### Finding the biaxial strain in the (001) plane that gives SiGe5N8 (I-4) a chosen density

The question here is which biaxial strain in the (001) plane brings the density of SiGe5N8 (I-4) to 5.444 g/cm³, with a tolerance of 0.010 g/cm³. The runs were done with PBE in VASP 6.6.1. Only the settings -3, -1.5, 0, +1.5 and +3 % are available for runs.

At 0 %, the first result is 5.294 g/cm³. So far the result is too low, and stretching a crystal usually lowers its density. That points to −1.5 % as the next setting. It gives 5.367 g/cm³. A straight line through the last two runs reaches the target at about −3.1 %. The nearest available setting is −3 %, which gives 5.442 g/cm³. The run at −3 % gives 5.442 g/cm³, which meets the target of 5.444 g/cm³. This took three runs.